The aim is to find which of 11 crystals that contain iron has a density of 8.36 g/cm³, within 0.20 g/cm³. The density is calculated with PET-OMat-S in UPET, one candidate at a time.

Each candidate's mean atomic mass, which is already available, is given in the table below.

```
candidate   structure  mean atomic mass (u)
FePtB2         Pmc2_1                    68
Fe2Co2NiPd       P3m1                    66
MnFePd2        P4/mmm                    81
Fe2CoNi          Cmcm                    57
FeCo8Se4S4     I4/mmm                    57
Fe6PdPt        P4/mmm                    80
Fe2Ni5Pt       P4/mmm                    75
YAl8Fe4        I4/mmm                    41
Fe2PO5       I4_1/amd                    28
Fe2NiCu4Pt       Amm2                    77
Mn3FeNiPd3       Imm2                    75
```

Earlier results for crystals that contain iron show that those with a higher mean atomic mass mostly have a higher density. This trend guides the choice of the next candidate.

The first calculation, for MnFePd2, yields a density of 9.33 g/cm³.

As the result exceeds the target, we turn to a crystal with a lower mean atomic mass, namely Fe2Ni5Pt (75 u), which yields 10.63 g/cm³.

The result for Fe2Ni5Pt moved away from the target, contrary to the rule of thumb, so the mean atomic mass is evidently not all that counts. The search continues. Since the last result is too high, Fe2CoNi is chosen next for its lower mean atomic mass of 57 u. The calculation gives 8.32 g/cm³.

The result falls within the tolerance, so this crystal is the one sought, found after three runs.